Among crystals of three elements, a crystal with the wanted transverse speed of sound

The task is to find, among 17 crystals of three elements, a crystal whose transverse speed of sound lies within 0.1 km/s of 4.7 km/s. Candidates are calculated one after the other with PET-OMat-S in UPET.

Earlier calculations provide the volume per atom for every candidate, as listed in the table.

| candidate | structure | volume per atom (Å³) |
|---|---|---|
| MgZnSe2 | I-42d | 25.272 |
| CoHSe2 | Cmcm | 16.775 |
| HfTa2C3 | I4/mmm | 11.607 |
| Mn2FeNi5 | Pmmm | 11.384 |
| TiMoGe | P3m1 | 16.755 |
| Mn2Co5Pt | P4/mmm | 11.404 |
| Sc7InN8 | R-3m | 11.715 |
| TiVO4 | Pc | 10.542 |
| Li6CS | P-6m2 | 12.293 |
| MgTiHg6 | P-6m2 | 21.871 |
| FeCo2Sn | Heusler | 13.419 |
| CrGaP | P-62m | 13.219 |
| TiNi4As2 | P4_2/mnm | 12.913 |
| LiFeS2 | C2/m | 14.301 |
| Al9CoNi5 | R3 | 13.787 |
| Cu6SeS5 | Cm | 17.430 |
| TaMoN | P3m1 | 12.993 |

Since earlier results for crystals of three elements show that those with a larger volume per atom mostly have a lower transverse speed of sound, the volume per atom of each candidate offered a guide to where its transverse speed of sound would lie.

The search starts with Cu6SeS5, which gives a transverse speed of sound of 2.1 km/s.

With the value too low, a candidate with a smaller volume per atom follows. TiVO4, whose volume per atom is 10.542 Å³, gives 4.8 km/s.

The search ends here, as this crystal is the one that was looked for.